The biaxial strain in the (0001) plane at which ZnO (wurtzite) reaches the wanted strain normal to the plane

In this part we want to find the biaxial strain in the (0001) plane at which the strain normal to the plane of ZnO (wurtzite) reaches -2.101 %, within 0.200 %. To answer this we ran calculations with rigid-ion Morse in LAMMPS 22 Jul 2025. The runs were limited to -1.5, -0.75, +0.75 and +1.5 %, so no other settings were available to us.

At -1.5 %, the result is 1.921 %. Since a crystal that is stretched in a plane usually gets thinner across it and our value was too high, it made sense to try -0.75 % next. That run gave 0.999 %. Following a straight line through the two latest points, the target should be at roughly +1.77 %. At +1.5 %, the closest setting available, we get -2.234 %. That lies within the tolerance of the target, so no more runs are needed.